Matching a wanted effective hole mass within crystals of space group C2

Among 13 crystals of space group C2, we look for one with an effective hole mass of 1.40 mₑ, within 0.09 mₑ. Each candidate is calculated in turn with PBEsol in SIESTA. The structures used here had first been relaxed with PBE. Earlier calculations give the minimum direct gap of each candidate:

```
candidate    minimum direct gap (eV)
ScGaSi2O7                        3.9
Na2TaNbO6                        3.9
Mg2SiSnP4                        1.6
ScInSi2O7                        3.3
Al2Cu2TeSe3                      0.9
LuScSi2O7                        4.7
Li2TaNbO6                        3.8
YSc2Al2GaN6                      1.7
Mg2SiSnAs4                       0.8
Zr6SiGeO16                       4.0
Ge4Se5S3                         1.9
CdSi2SnO7                        2.6
Zr6HfGeO16                       4.1
```

Within crystals of space group C2, earlier results link a larger minimum direct gap to a larger effective hole mass in most cases. This points the search to the next candidate.

We begin with Mg2SiSnAs4. Its effective hole mass comes out as 0.17 mₑ. Since the value falls short of the target, CdSi2SnO7 follows, with a larger minimum direct gap of 2.6 eV. It yields 2.00 mₑ. Based on a straight line through the last two values, the target lies at a minimum direct gap of approximately 2.0 eV. The closest candidate not yet calculated is Ge4Se5S3, at 1.9 eV, and its result is 1.69 mₑ. A straight line through the last two results puts the target at a minimum direct gap of about 1.2 eV. Of the remaining candidates, Al2Cu2TeSe3 comes nearest, with 0.9 eV, and it gives 0.30 mₑ. The last two results, joined by a straight line, reach the target at a minimum direct gap of about 1.7 eV. Next comes YSc2Al2GaN6, the closest left at 1.7 eV, which gives 0.70 mₑ. No crystal meeting the condition was found in five runs. Taken together with the guiding rule, the results narrow the wanted minimum direct gap to the interval between 1.7 eV and 1.9 eV. The untried candidates all lie outside it, so the search ends. The closest value obtained was 1.69 mₑ, for Ge4Se5S3.